## Finding the strain along [0001] under uniaxial stress that gives GaMo2C (P6_3/mmc) its target volume per atom

We want the strain along [0001] under uniaxial stress at which the volume per atom of GaMo2C (P6_3/mmc) comes to 13.262 Å³, give or take 0.004 Å³. Calculations with PET-MAD-S 1.6 in UPET 0.3.1 should tell us. We can run the calculations at -2.4, -1.6, -0.8 and 0 % and at no other settings.

First up is 0 %, giving 13.281 Å³. So far the result is too high. We know that stretching a crystal usually gives it more volume, so that points to -1.6 % as the next setting. It gives 13.230 Å³. A straight line through the last two runs reaches the target at about -0.60 %. The nearest available setting is -0.8 %, which gives 13.260 Å³. This one is within tolerance. -0.8 % gives 13.260 Å³ against a target of 13.262 Å³, found in three runs.